Among 12 crystals of space group I-4, one with a formation energy of −0.358 eV/atom is sought. The tolerance is 0.040 eV/atom. Candidates are calculated one after the other with r2SCAN in the unnamed code. The table below shows the mean nearest-neighbour distance for each candidate. These values come from earlier calculations.

| candidate | mean nearest-neighbour distance (Å) |
|---|---|
| AlAgSiS4 | 2.21 |
| Na2GaInS4 | 2.43 |
| AlGaHgSe4 | 2.45 |
| TiSnS4 | 2.30 |
| BPO4 | 1.47 |
| HfZnCu2Se4 | 2.44 |
| GaInHgTe4 | 2.70 |
| In2CuAgTe4 | 2.67 |
| Sr2SiGeN4 | 1.98 |
| MgCdPb2Sb4 | 2.85 |
| Al2CuAuS4 | 2.30 |
| AlIn2SbN4 | 2.03 |

Earlier results for crystals of space group I-4 show a trend. Those with a larger mean nearest-neighbour distance mostly have a higher formation energy. This guides the choice. The rule applies only to crystals of space group I-4.

The first candidate is MgCdPb2Sb4. Its formation energy comes out at −0.068 eV/atom. The result is too high. Next comes In2CuAgTe4, with a smaller mean nearest-neighbour distance of 2.67 Å. Its value is −0.367 eV/atom. That is the crystal looked for. No further candidates are needed.